## The biaxial strain in the (11-20) plane at which HgTe (wurtzite) reaches the wanted in-plane stress

The question was which biaxial strain in the (11-20) plane brings the in-plane stress of HgTe (wurtzite) to 0.5 GPa, give or take 0.1 GPa. I answered it with PET-MAD-S 1.6+D3(BJ) runs in UPET. We can only run it at -1.5, -0.75, +0.75 and +1.5 %.

I started at −1.5 %. That gave −0.8 GPa.

The value is too low. From physics, more stretching needs more tensile stress. So the next run uses +0.75 %. The result is 0.5 GPa.

This lies within the tolerance of the target. The search took two runs.